Screening of crystals that contain silver for a target mean nearest-neighbour distance

To identify which of 9 crystals that contain silver reaches a mean nearest-neighbour distance of 2.592 Å within 0.030 Å, the mean nearest-neighbour distance is calculated candidate by candidate with PBEsol as implemented in VASP 6.6.1.

The table below lists the known mean atomic mass of each candidate.

| candidate | structure | mean atomic mass (u) |
|---|---|---|
| NbAgP2 | R-3m | 65.68 |
| Zr5AgSn3 | P6_3/mcm | 102.24 |
| SrAg4P2 | R-3m | 83.01 |
| KNa3Ag8S6 | Cm | 64.63 |
| Ag2Pd3Sn | C2/m | 108.95 |
| Li2Al3AgTe6 | P31m | 80.69 |
| Ag5I2Cl3 | Immm | 89.95 |
| KAgSiO3 | C2/c | 37.18 |
| NaAgPtH4 | I-4m2 | 47.14 |

The choice of candidates was guided by earlier results for crystals that contain silver, according to which those with a higher mean atomic mass mostly show a larger mean nearest-neighbour distance.

1. The first candidate is Ag5I2Cl3, for which a mean nearest-neighbour distance of 2.755 Å is obtained.
2. The value is too high, and Li2Al3AgTe6, having a lower mean atomic mass of 80.69 u, is therefore examined. It gives 2.744 Å.
3. This result is too high, so a crystal with a lower mean atomic mass is taken next: NbAgP2, with a mean atomic mass of 65.68 u. It gives 2.589 Å.

This crystal is therefore the one that was sought, and the search was concluded after three runs.